Tuning the ionisation energy of SrMgSe2 (P4/mmm) through the thickness of a film with (110) faces

To find the thickness of a film with (110) faces at which SrMgSe2 (P4/mmm) attains an ionisation energy of 5.096 eV, within 0.001 eV, we performed a series of HSE06@PBE calculations with GPAW. The geometries underlying these results were relaxed with r2SCAN in a preceding step. Since runs are possible only at 5.9, 8.9, 11.8 and 14.8 Å, the answer is restricted to these values.

The first calculation, at 5.9 Å, gives 5.343 eV. With the first run at the edge of the range giving too high a value, the search could continue in one direction only, and the run at 11.8 Å then gave 5.095 eV. The result is thus within the tolerance, and the search concluded after two runs in total.